Substitution energy among point defects in crystals that contain scandium

For 13 point defects in crystals that contain scandium, the substitution energy is calculated successively with MACE-MPA-0 in MACE until one is found with a value of 2.270 eV, within 0.200 eV. The changes in volume per atom of the candidates are known from previous calculations and are given below.

| candidate | crystal structure | defect | change in volume (%) |
|---|---|---|---|
| La2ScInO6 | P2_1/c | Sn-doped, cell of 40 atoms | -0.65 |
| Y2ScAlN4 | R-3m | C-doped, cell of 32 atoms | 1.12 |
| ScS | rock salt | P-doped, cell of 32 atoms | 0.43 |
| Sc2Ge2Te4Se | Cm | Zn-doped, cell of 36 atoms | 0.86 |
| ScTaO4 | P2/c | Hf-doped, cell of 24 atoms | -0.10 |
| Y2ScInN4 | P2/m | Hf-doped, cell of 32 atoms | -1.03 |
| Sc5Ge3 | P6_3/mcm | Zr-doped, cell of 32 atoms | -0.26 |
| Sc2GaIn2N5 | R3m | O-doped, cell of 40 atoms | 0.37 |
| LiScS2 | R-3m | P-doped, cell of 52 atoms | 0.41 |
| YScN2 | P4/mmm | O-doped, cell of 32 atoms | -0.28 |
| ScGaSiGeO7 | P1 | Sn-doped, cell of 44 atoms | 2.41 |
| MgScGaO4 | R3m | Au-doped, cell of 28 atoms | 2.84 |
| Sc4AlInN6 | C2 | C-doped, cell of 48 atoms | 0.61 |

In point defects in crystals that contain scandium, a larger change in volume per atom has usually been associated with a higher substitution energy. This observation, limited to point defects in crystals that contain scandium, guides the order in which candidates are examined.

The first candidate is Hf-doped Y2ScInN4, and its substitution energy comes out at -0.236 eV.

Since the value falls short of the target, the search turns to a crystal with a larger change in volume per atom, namely Hf-doped ScTaO4 (-0.10 %). The result is 0.013 eV.

As the result is too low, Zn-doped Sc2Ge2Te4Se is chosen next, its change in volume per atom of 0.86 % being larger. It produces 2.382 eV.

This crystal is therefore the one sought, and the search concludes.